The goal: among 13 films that contain lithium, find an ionisation energy of 5.727 eV. Within 0.070 eV is fine. The ionisation energy comes from r2SCAN, run in GPAW, candidate by candidate. The structures weren't relaxed with the same method. That was done beforehand with PBE.

Each candidate has a known band gap from earlier calculations. They are listed below.

```
candidate         crystal structure                    film  band gap (eV)
LiGaS2(11-20)                   R3m                   9.0 Å            2.2
Li2ZnCdP2(11-20)                R3m                   8.4 Å            1.4
Li2O(311)              antifluorite                  12.6 Å            3.1
LiGaAsI(11-20)                  R3m                  12.4 Å            1.4
LiAgSi4N6(110)                    –  9 Å, Ag at the surface            2.3
LiBC(11-20)                P6_3/mmc                   8.2 Å            1.5
LiSi2N3(110)                      –  9 Å, Li at the surface            4.2
Li2ZrO3(010)                   C2/c                  13.6 Å            3.4
Li2ICl(11-20)                  R-3m                  10.0 Å            4.2
Li3P(11-20)                P6_3/mmc                   8.5 Å            1.3
LiBC5(010)                     Amm2                  11.5 Å            0.3
LiBeAs(100)                       –  9 Å, Li at the surface            1.4
Li4CdP2(11-20)                 R-3m                   6.6 Å            1.1
```

Earlier results on films that contain lithium tell us something. Band gaps and ionisation energies mostly rise together there. A larger band gap points to a higher ionisation energy. That guides the search.

Start with LiAgSi4N6(110). It comes out at 4.750 eV. Below target. Next is LiSi2N3(110), whose band gap is larger, at 4.2 eV. We get 5.739 eV. This crystal fits. The search ends here.